We have 11 films with (11-20) faces. We want one whose electron affinity is 4.10 eV, give or take 0.10 eV. Candidates are calculated one by one with LDA in GPAW. The structures were relaxed beforehand with PBEsol. Below is the band gap for each candidate. These values come from earlier calculations.

```
candidate	crystal structure	film	band gap (eV)
CsLuS2(11-20)	P6_3/mmc	9.9 Å	1.9
AlP(11-20)	wurtzite	13.5 Å	1.6
Ga3SbAsP(11-20)	P3m1	6.1 Å	0.2
Al2InAsP2(11-20)	P3m1	6.0 Å	0.5
HgCdTe2(11-20)	P3m1	6.9 Å	1.4
Cd3Ge5Pb2N10(11-20)	–	8 Å, Pb at the surface	0.5
AlBN2(11-20)	–	7 Å, Al at the surface	1.9
In2SbAs(11-20)	R3m	4.4 Å	1.2
AlGaInSb3(11-20)	P3m1	8.9 Å	0.7
MgBeO2(11-20)	P3m1	13.5 Å	3.4
Cd2HgTe2Se(11-20)	P3m1	9.0 Å	1.0
```

Earlier work on films with (11-20) faces helps here. In those crystals, the electron affinity mostly falls as the band gap rises. So we pick candidates accordingly. Start with Ga3SbAsP(11-20). The calculated electron affinity is 5.02 eV. That is too high. So we pick a crystal with a larger band gap: Cd2HgTe2Se(11-20), whose band gap is 1.0 eV. It gives 4.45 eV. A larger band gap should bring the value down. So we try HgCdTe2(11-20), at 1.4 eV. The result is 4.15 eV. So this crystal is the one sought. We stop here.